## Finding the pressure that gives NiPtSi (P6_3/mmc) a target volume per atom

Using PET-OMAD-S in UPET, we looked for the pressure at which the volume per atom of NiPtSi (P6_3/mmc) equals 11.916 Å³ to within 0.030 Å³. Because runs can only be done at 0, 2.5, 5, 7.5 and 10 GPa, the question has to be settled at one of these settings.

A first run at 2.5 GPa comes out at 12.267 Å³.
Our current value is too high. Physics points the way here: pressure lowers the volume per atom. Following that, we moved to 5 GPa and obtained 12.137 Å³.
From a straight line through the previous two points, the target should lie at roughly 9.3 GPa. Running at the nearest setting, 10 GPa, gives 11.902 Å³.
The result is within the tolerance, which completes the search after three runs.